At which pressure does the lattice parameter a of Ga5As3N2 (Imm2) come to 3.602 Å, within 0.007 Å? This is determined by calculations with r2SCAN in VASP 6.6.1. No settings other than 0, 3, 6 and 12 GPa can be run.

Run 1 at 0 GPa: 3.684 Å. The result so far is too high, and pressure usually shortens the lattice parameters. On that basis the search continues with 6 GPa, which returns 3.606 Å. This agrees with the target within tolerance, which ends the search.